# Selecting a crystal from the crystals that contain cadmium by its formation energy

To find a crystal among 12 crystals that contain cadmium with a formation energy of -1.05 eV/atom (within 0.07 eV/atom), candidates were calculated one after another at the PBEsol level using the unnamed plane-wave code. From earlier calculations, the mean nearest-neighbour distance is available for all candidates. These values are listed below.

```
candidate    structure  mean nearest-neighbour distance (Å)
Mg2Zn2CdS5       I-4m2                               2.3857
AlInCd2O5     P6_3/mmc                               2.0404
CdAg2             R-3m                               2.8860
MgCdGeSnO6          R3                               1.9712
CdPbTeSe           R3m                               2.9453
CdPbTe2         Pmc2_1                               2.8701
LiDy4Cd2Fe        R-3m                               2.9796
CdPbSeS         P4/mmm                               2.8436
Cd5HgTe4Se2       P3m1                               2.7307
CaCdBi4O12          Pm                               2.1235
LiCdAuSn         F-43m                               2.8990
Be2CdHgS4         P3m1                               2.2296
```

Earlier results for crystals that contain cadmium show that those with a larger mean nearest-neighbour distance mostly have a higher formation energy. This guides the choice among the candidates.

1. We began with CdPbTeSe, whose formation energy comes out as -0.40 eV/atom.
2. Being too high, this led us to a candidate with a smaller mean nearest-neighbour distance, namely Mg2Zn2CdS5 (2.3857 Å), for which the calculation gives -1.02 eV/atom.

This crystal is therefore the one that was looked for, and the search ends after two runs.